## Screening crystals of space group P6_3mc that contain selenium for a given band gap

Among 12 crystals of space group P6_3mc that contain selenium, we look for one with a band gap of 0.27 eV, within 0.04 eV. Each candidate is calculated in turn with PBE in the unnamed plane-wave code.

Each candidate's mean atomic mass is already available, as listed here.

```json
[
  {"candidate": "MgCd2Se3", "mean atomic mass (u)": 81},
  {"candidate": "BeSeO4", "mean atomic mass (u)": 25},
  {"candidate": "Se", "mean atomic mass (u)": 79},
  {"candidate": "CaPtSe2", "mean atomic mass (u)": 98},
  {"candidate": "Zn4SeO3", "mean atomic mass (u)": 49},
  {"candidate": "W2Se", "mean atomic mass (u)": 149},
  {"candidate": "ZnCd2Se3", "mean atomic mass (u)": 88},
  {"candidate": "Cd4SeS3", "mean atomic mass (u)": 78},
  {"candidate": "Cd2HgSe3", "mean atomic mass (u)": 110},
  {"candidate": "Zn2CdSe3", "mean atomic mass (u)": 80},
  {"candidate": "PbSe", "mean atomic mass (u)": 143},
  {"candidate": "CdHg2Se3", "mean atomic mass (u)": 125}
]
```

Earlier results for crystals of space group P6_3mc that contain selenium show that those with a higher mean atomic mass mostly have a smaller band gap. This guides the choice among the candidates.

We begin with Zn2CdSe3. Its band gap comes out as 0.73 eV.

This is too high, so a crystal with a higher mean atomic mass is next: CaPtSe2, with 98 u. It gives 0.00 eV.

A straight line through the last two results puts the target at a mean atomic mass of about 91 u. Of the remaining candidates, ZnCd2Se3 comes nearest, with 88 u, and it gives 0.58 eV.

No crystal meeting the condition was found in three runs. Taken together with the guiding rule, the results narrow the wanted mean atomic mass to the interval between 88 u and 98 u. The untried candidates all lie outside it, so the search ends. The closest value obtained was 0.00 eV, for CaPtSe2.